# Biaxial strain in the (10-10) plane and the in-plane stress of Sc3AlInN5 (R3m)

The task is to locate the biaxial strain in the (10-10) plane for which the in-plane stress of Sc3AlInN5 (R3m) equals 6.09 GPa, with a tolerance of 0.70 GPa. All runs use PBEsol in VASP 6.6.1. Calculations are available only at -1.5, -0.75, +0.75 and +1.5 %, so the question can be answered only for these settings.

For the first run, at -0.75 %, the value obtained is -3.46 GPa. As the result is too low and more stretching needs more tensile stress, the search moves to +1.5 %. That run gives 6.21 GPa.

This lies within the tolerance, and the search ends. From interpolation between the runs, a value of exactly 6.09 GPa is expected at about +1.472 %.